**Which pressure gives ZnSiN2 (P3m1) the minimum direct gap I wanted**

To find the pressure that brings the minimum direct gap of ZnSiN2 (P3m1) to 0.903 eV (within 0.008 eV), I ran a series of LDA (VWN) calculations in FLEUR. For the structures I used PBEsol relaxations done in advance, with a different method from the one used here. I can only run the calculations at 0, 1.5, 3 and 4.5 GPa, so the answer has to come from one of those settings.

My first run was at 0 GPa, which gives 0.848 eV. A run at one limit of the range gave a value that is too low. The search can only move inward from there. Next comes 3 GPa, with a result of 0.927 eV.

Linearly, the last two runs point to about 2.1 GPa. I used 1.5 GPa, the nearest available setting, which comes out at 0.888 eV. So the search ends without a match. The neighbours 1.5 GPa and 3 GPa straddle 0.903 eV, and neither is close enough. I would report 1.5 GPa, which gave 0.888 eV, and note that a linear estimate places the target near 2.1 GPa.